Determination of the share of Si replaced by Sn at which NiSi (P2_13) attains a target distance to the site's neighbours

The aim was to find the share of Si replaced by Sn for which the distance to the site's neighbours of NiSi (P2_13) equals 2.5520 Å to within 0.0050 Å. To this end, PBEsol calculations were run with the unnamed code. Calculations can be performed only at the following settings: 0, 6.25, 12.5 and 25 %.

The search was started at 12.5 %. The result was 2.5649 Å. The first value lies above the target. To establish which way to proceed, a second run was carried out at 25 %. The result was 2.5675 Å. The last step went in the wrong direction. The next run was therefore made on the other side, at 0 %, and gave 2.3931 Å. The target falls between the values obtained at 0 % and 12.5 %. An intermediate run at 6.25 % gave 2.5526 Å. The target of 2.5520 Å is thus met within the tolerance, and the search is ended after four runs. Interpolation between the runs places the exact target of 2.5520 Å at about 6.23 %.